This search looked for the biaxial strain in the (001) plane at which Ge3Sn2Se4S (Cm) had a density of 5.41 g/cm³, within 0.01 g/cm³. All runs used r2SCAN in VASP 6.6.1. The available settings were -1, -0.5, 0, +0.5 and +1 %, and no runs were made at other values.

Starting at 0 %, the calculation returned 5.35 g/cm³. Because stretching a crystal usually lowers its density, a value that was too low pointed towards -0.5 %. The run at -0.5 % gave 5.38 g/cm³.

A straight line through the last two runs reached the target at about -1.00 %. The nearest available setting was -1 %, which gave 5.41 g/cm³. With this result inside the tolerance, the search was complete after three runs.